## Search over biaxial strain in the (001) plane for a prescribed density of In2SeS (Pmn2_1)

Objective: find the biaxial strain in the (001) plane at which the density of In2SeS (Pmn2_1) reaches 4.97 g/cm³ within 0.01 g/cm³. Each run is a PBE calculation in VASP. Runs are available only at the following settings: -1.6, -0.8, 0, +0.8 and +1.6 %.

First run: setting +0.8 %, result 5.04 g/cm³.

As stretching a crystal usually lowers its density, a value that is too high indicates on which side to continue. The next run uses +1.6 % and yields 4.97 g/cm³. At +1.6 %, with 4.97 g/cm³, the condition is fulfilled, and the search ends after two runs.